Target: a density of states near the Fermi level of 0.274 states/eV per atom, within 0.010 states/eV per atom, among 8 crystals of space group Imm2. Each candidate is calculated in turn with PW91 in SIESTA 5.4.2.

Known values of the volume per atom, from earlier calculations, are as follows.

| candidate | volume per atom (Å³) |
|---|---|
| TaCrN2 | 9.746 |
| Hf2TiCN2 | 11.436 |
| TiTaN2 | 10.435 |
| ZrHf2CN2 | 12.228 |
| Al2CuAg | 15.423 |
| RbLaCuO3 | 15.988 |
| Hf2MoCN2 | 11.585 |
| TaNbN2 | 10.994 |

Within crystals of space group Imm2, the volume per atom and the density of states near the Fermi level have tended to move in opposite directions: those with a larger volume per atom mostly have a lower density of states near the Fermi level. This informs the choice.

TaCrN2 was calculated first and gives 0.526 states/eV per atom. Too high. Moving to a larger volume per atom, the next candidate is ZrHf2CN2 (12.228 Å³), which gives 0.268 states/eV per atom. That matches the target of 0.274 states/eV per atom, and the search ends after two runs.